**Strain along [110] under uniaxial stress needed for a given density in Hf2TiSiO8 (I-4m2)**

At which strain along [110] under uniaxial stress does the density of Hf2TiSiO8 (I-4m2) reach 6.758 g/cm³, within 0.004 g/cm³? Calculations with optB88-vdW in CP2K answer this. The runs are limited to -2.4, -1.2, 0, +1.2 and +2.4 %.

The search begins with a run at -2.4 %, which gives 6.823 g/cm³. So far the result is too high. Since stretching a crystal usually lowers its density, the next run uses 0 %. The result is 6.780 g/cm³. Drawing a straight line through the last two results gives about +1.2 %. The nearest setting we can use is +1.2 %. There the value is 6.760 g/cm³. This falls within the tolerance of the target value, 6.758 g/cm³. The search ends after three runs.

Here are the runs described above, listed in the order made.

| strain (%) | density (g/cm³) |
|---|---|
| -2.4 | 6.823 |
| 0 | 6.780 |
| 1.2 | 6.760 |